For Gd2MgGe2 (P4/mbm), I need the biaxial strain in the (100) plane that brings the density to 7.185 g/cm³, within 0.007 g/cm³. The runs use PBEsol in VASP. My choice is limited to -0.5, 0, +0.5 and +1 %.

First run, at 0 %: 7.234 g/cm³.

So far the result is too high. I know that stretching a crystal usually lowers its density. That points to +1 %, and there I got 7.144 g/cm³.

A straight line through the last two runs reaches the target at about +0.54 %. The nearest setting available is +0.5 %, which gives 7.189 g/cm³.

That is within the tolerance, so I stop here.